**Screening films that contain tantalum for a set density of states near the Fermi level**

The task is to find, among 11 films that contain tantalum, a crystal with a density of states near the Fermi level of 0.432 states/eV per atom give or take 0.030 states/eV per atom. We work through the candidates one by one, using PBEsol in Quantum ESPRESSO. The table below gives the mean nearest-neighbour distance for each candidate, taken from earlier calculations.

| candidate | crystal structure | film | mean nearest-neighbour distance (Å) |
|---|---|---|---|
| TaMoCN(11-20) | P3m1 | 8.7 Å | 2.10 |
| TaNiSi(110) | half-Heusler | 6.0 Å | 2.37 |
| Ta2CN(11-20) | P3m1 | 9.7 Å | 2.02 |
| TaNbC2(100) | C2/m | 6.3 Å | 2.11 |
| Ta2V(110) | I4/mmm | 6.7 Å | 2.64 |
| TaW2C3(11-20) | P-6m2 | 7.3 Å | 2.11 |
| HfTaSi(010) | Ima2 | 6.3 Å | 2.59 |
| TaCrO4(100) | Cmmm | 6.5 Å | 1.88 |
| Ta2Fe(110) | – | 14 Å, Fe at the surface | 2.59 |
| TaP(11-20) | WC type | 6.6 Å | 2.46 |
| TiTaAl4(010) | Amm2 | 7.8 Å | 2.73 |

Earlier results for films that contain tantalum show that those with a larger mean nearest-neighbour distance mostly have a higher density of states near the Fermi level as well. We use this to guide the choice among the candidates.

1. Starting with TaMoCN(11-20), we find a density of states near the Fermi level of 0.371 states/eV per atom.
2. Too low. The next candidate should have a larger mean nearest-neighbour distance, so we pick TaNbC2(100), with 2.11 Å, and get 0.426 states/eV per atom.

This crystal matches the target of 0.432 states/eV per atom, so the search ends after two runs.